### Progress report: pressure and the lattice parameter a of Ge2SnAs (Pmm2)

For Ge2SnAs (Pmm2), I want to know at which pressure the lattice parameter a equals 5.32 Å to within 0.01 Å. I run VASP with PBEsol at a series of settings to find out. Runs are possible only at 0, 2, 4 and 8 GPa, so the answer has to come from these settings.

My first calculation was at 0 GPa. The result is 5.36 Å. The value so far was too high. Since pressure usually shortens the lattice parameters, I moved to 2 GPa, on the side this points to, and obtained 5.32 Å. This meets the target within the tolerance, so I concluded the search after two runs.